**Choice of the biaxial strain in the (001) plane for a given volume per atom of TiV3O8 (P2/m)**

Calculations with PBEsol in VASP are used to find at which biaxial strain in the (001) plane the volume per atom of TiV3O8 (P2/m) comes to 9.65 Å³, within 0.01 Å³. Only the settings -2.25, -1.5, -0.75 and 0 % can be used.

At 0 %, the first run gives 9.85 Å³. The current result is too high. It is known that stretching a crystal usually gives it more volume. This points to −1.5 %, which gives 9.72 Å³. From a straight line through the last two points, the target lies at about −2.31 %. The run at −2.25 % gives 9.65 Å³. This value is within the tolerance of the target. The search took three runs in total.

Table of all runs, in the order carried out:

```
strain (%)  volume per atom (Å³)
0                           9.85
−1.5                        9.72
−2.25                       9.65
```